Our question is at what thickness of a film with (110) faces the band gap of InAgSe2 (I-42d) reaches 1.046 eV, allowing a tolerance of 0.040 eV. To answer it, we run calculations with PBE+D3(BJ) in VASP 6.6.1. For these calculations we started from crystal structures that had been relaxed with PBE. Only 4.4, 6.6, 8.8 and 10.9 Å are available as settings for the runs, and any answer must be chosen from among them.

The first run is made at 10.9 Å and gives a value of 0.922 eV.

Since the first run sat at the edge of the available settings and its value was too low, all remaining candidates lie on one side. Of these, 8.8 Å comes next, and it gives 1.032 eV.

That result is close enough to the target, 1.046 eV, and the search ends after two runs.